Finding the strain along [111] under uniaxial stress that gives ZnGa2O4 (spinel) a target density

I want the strain along [111] under uniaxial stress at which the density of ZnGa2O4 (spinel) reaches 6.10 g/cm³, within 0.01 g/cm³. I calculate it with PET-MAD-S 1.6 in UPET. I can only run the calculation at 0, +1.2, +2.4 and +3.6 %.

I begin with +1.2 % and get 6.14 g/cm³. The value so far is too high. Since stretching a crystal usually lowers its density, I moved to +3.6 %, which gave 6.06 g/cm³.

Drawing a straight line through the last two results, I expect the target at about +2.4 %. At +2.4 %, the nearest setting, the result is 6.10 g/cm³. This result is within the tolerance, so no further runs are needed.